Calculations with PET-OMat-S in UPET tell us at which pressure the mean nearest-neighbour distance of Al2Cu (antifluorite) equals 2.4854 Å within 0.0080 Å. The available runs use 0, 5, 10 and 20 GPa, and nothing lies in between.

At 0 GPa, the first calculation yields 2.4992 Å. The current result is too high. Since pressure usually brings the atoms closer together, the next run moves to 10 GPa, which gives 2.4278 Å. Between 0 GPa and 10 GPa the value crosses the target, so we calculate at 5 GPa next and find 2.4608 Å. Neither 0 GPa nor 5 GPa reaches the target within the tolerance, although their results lie on either side of 2.4854 Å, and no setting exists between them. The search therefore reports 0 GPa, the closer of the two, with 2.4992 Å. Connecting the two results by a straight line gives about 1.8 GPa for the target.